## Locating a desired density of states near the Fermi level among crystals that contain sulfur

Among 12 crystals that contain sulfur, we searched for one with a density of states near the Fermi level of 0.169 states/eV per atom, within 0.010 states/eV per atom, calculating the density of states near the Fermi level with rSCAN in VASP 6.6.1 for one candidate at a time. The geometries were taken from an earlier relaxation with r2SCAN. The mean atomic mass, already known for every candidate, is listed in the following table.

```json
[
  {"candidate": "NaCu4S4", "structure": "P-3m1", "mean atomic mass (u)": 45.0},
  {"candidate": "Ag8S", "structure": "F-43m", "mean atomic mass (u)": 99.4},
  {"candidate": "Cu4AgS4", "structure": "P-3m1", "mean atomic mass (u)": 54.5},
  {"candidate": "Ti3NiS6", "structure": "R-3", "mean atomic mass (u)": 39.5},
  {"candidate": "ZnCu2PbS4", "structure": "I-42m", "mean atomic mass (u)": 66.0},
  {"candidate": "NbMoS3", "structure": "P2_1/m", "mean atomic mass (u)": 57.0},
  {"candidate": "ZnHgTeS", "structure": "R3m", "mean atomic mass (u)": 106.4},
  {"candidate": "Sr2RuS2O2", "structure": "Imm2", "mean atomic mass (u)": 53.2},
  {"candidate": "ZnCuTeS", "structure": "R3m", "mean atomic mass (u)": 72.1},
  {"candidate": "ZnPbSeS", "structure": "P4/mmm", "mean atomic mass (u)": 95.9},
  {"candidate": "CdSn4Te3S2", "structure": "I4mm", "mean atomic mass (u)": 103.4},
  {"candidate": "VS", "structure": "Pnma", "mean atomic mass (u)": 41.5}
]
```

For crystals that contain sulfur, earlier results indicated that the density of states near the Fermi level was mostly lower when the mean atomic mass was higher. The choice of candidates followed this trend.

For ZnCu2PbS4, calculated first, the density of states near the Fermi level came out as 0.261 states/eV per atom. As the result was too high, ZnCuTeS followed, with a higher mean atomic mass of 72.1 u. It gave 0.387 states/eV per atom. The value for ZnCuTeS did not follow the rule of thumb and lay further from the target. The mean atomic mass alone thus did not decide the outcome, and the search proceeded. To lower the result, we selected Ag8S, whose mean atomic mass of 99.4 u was higher, and obtained 0.162 states/eV per atom. This value fell within the tolerance, so the crystal was accepted and the search was concluded.